Out of 12 crystals of two elements, which one has a linear thermal expansion coefficient at 300 K of 7.72 ×10⁻⁶/K, within 0.90 ×10⁻⁶/K? We calculate linear thermal expansion coefficient at 300 K one candidate at a time with PBEsol in Quantum ESPRESSO. Earlier calculations give us the bulk modulus for each candidate, listed here:

\begin{tabular}{lr}
\hline
candidate & bulk modulus (GPa) \\
\hline
MgS (zinc blende) & 57 \\
SrLa (P4/mmm) & 20 \\
AuPd3 (Cu3Au type) & 198 \\
Rb2Se (antifluorite) & 15 \\
SrS (rock salt) & 53 \\
CsI (CsCl type) & 13 \\
IrSn2 (fluorite) & 130 \\
GaMo3 (Pm-3n) & 249 \\
AgCl (rock salt) & 57 \\
AlCu3 (Cu3Au type) & 154 \\
TiGa (P4/mmm) & 129 \\
TiZn3 (Cu3Au type) & 117 \\
\hline
\end{tabular}

For crystals of two elements, a higher bulk modulus has mostly gone with a smaller linear thermal expansion coefficient at 300 K in earlier results, so that's a useful guide here. Starting with AgCl, the result is 26.41 ×10⁻⁶/K. The value being too high, the search turns to AlCu3, which has a higher bulk modulus (154 GPa). Its calculated value is 14.50 ×10⁻⁶/K. The linear estimate from the last two results says bulk modulus should be about 209 GPa. We take AuPd3, with 198 GPa, the closest left, and get 10.63 ×10⁻⁶/K. A straight line through the last two results puts the target at a bulk modulus of about 231 GPa. The closest remaining candidate is GaMo3, at 249 GPa, and it gives 6.19 ×10⁻⁶/K. So here's where we ended up after four runs. Going by the results and the rule we searched with, the crystal we want should have a bulk modulus between 198 GPa and 249 GPa. None of the candidates we haven't tried falls in that window, though. The closest we got was GaMo3, at 6.19 ×10⁻⁶/K.